### Finding the pressure at which SrCl2 (fluorite) reaches a target minimum optical phonon frequency

Goal: find the pressure that gives SrCl2 (fluorite) a minimum optical phonon frequency of 145.1 cm⁻¹, to within 0.7 cm⁻¹. Method: PBEsol in Quantum ESPRESSO 7.5. Runs are possible only at 0, 0.5, 1 and 1.5 GPa.

The search begins at 1.5 GPa, where the value is 154.6 cm⁻¹. The first run used the setting at one end of the range, and its value came out too high. Only settings on one side remain, so 0.5 GPa is next. It gives 145.6 cm⁻¹. This meets the target of 145.1 cm⁻¹. The search took two runs.